The question here is at which strain along [100] under uniaxial stress the volume per atom of Ti2CN (P4/mmm) comes to 9.53 Å³, to within 0.01 Å³. Calculations with GFN1-xTB in tblite are used to find it. For this question, results are available only for -1, 0, +1 and +2 %.

We begin at -1 %, which gives 9.49 Å³.

The result is too low. Physics helps with the next choice here: stretching a crystal usually gives it more volume. Following this, we move to +1 %, which gives 9.57 Å³.

By a linear estimate through the last two runs, the target lies near 0.0 %. The run at 0 %, the nearest available setting, gives 9.53 Å³.

This is within the tolerance, so the search ends here.